## Identifying a crystal with a set effective hole mass among crystals that contain cadmium

Among 11 crystals that contain cadmium, we search for one with an effective hole mass of 0.955 mₑ within 0.030 mₑ. Candidates are computed one by one using r2SCAN in VASP. For each candidate, the minimum direct gap from earlier calculations is shown below.

| candidate | minimum direct gap (eV) |
|---|---|
| Cd6SeS5 (P3m1) | 1.3 |
| Cd5HgSe3S3 (P3m1) | 0.7 |
| CaBe6CdS8 (P-42m) | 3.4 |
| Cd4HgSe5 (P6_3mc) | 0.5 |
| BeCd5SeS5 (Cm) | 1.7 |
| Zn3CdSeS3 (P3m1) | 2.0 |
| Mg3Zn2CdSe6 (P3m1) | 1.8 |
| CdPb2Te3 (P-3m1) | 1.2 |
| Zn2CdHg3S6 (P3m1) | 0.6 |
| Cd2TeSe (P-4m2) | 0.9 |
| CdCS3 (R-3c) | 1.7 |

For crystals that contain cadmium, earlier results show that a larger minimum direct gap mostly goes with a larger effective hole mass. This trend guides the choice of the next candidate. We begin with Cd4HgSe5, obtaining 0.278 mₑ. A larger minimum direct gap is needed, and CaBe6CdS8 (3.4 eV) is calculated next, returning 0.967 mₑ. The result matches the target of 0.955 mₑ, so this crystal is the one sought.